Among 9 crystals with the rutile structure, one is sought whose bulk modulus equals 235.2 GPa within 8.0 GPa. Each candidate is calculated in turn with PET-MAD-S 1.6 in UPET.

The following table summarizes the mean nearest-neighbour distance of the candidates, as obtained in earlier calculations.

```
candidate  mean nearest-neighbour distance (Å)
Mg2B                                     2.354
Hg2B                                     2.293
RuO2                                     1.943
CuH2                                     1.694
WO2                                      1.964
SnO2                                     2.059
SiO2                                     1.759
GeO2                                     1.877
TiO2                                     1.947
```

The choice is guided by earlier results for crystals with the rutile structure, in which a larger mean nearest-neighbour distance was mostly accompanied by a lower bulk modulus. The search begins with TiO2, and the calculation gives 216.5 GPa. Since the result is below the target, a crystal with a smaller mean nearest-neighbour distance is chosen next. This is GeO2, whose mean nearest-neighbour distance is 1.877 Å, and its result is 237.5 GPa. That result is within the tolerance, so this is the crystal that was sought.